We looked for the strain along [001] under uniaxial stress at which the uniaxial stress of NiPtGe2 (Pmc2_1) comes to -1.81 GPa, give or take 0.20 GPa. All runs were done with PET-OMat-S in UPET 0.3.1. The available runs cover -2, -1, +1 and +2 %, and nothing in between or beyond.

At +1 %, the first result is 0.72 GPa. So far the result is too high. We know that more stretching needs more tensile stress, so the search moves to -1 %. That run gives -0.93 GPa. Drawing a straight line through the last two results puts the target near -2.1 %. The nearest setting we can use is -2 %, with a result of -1.87 GPa. That result is within the tolerance, which ends the search.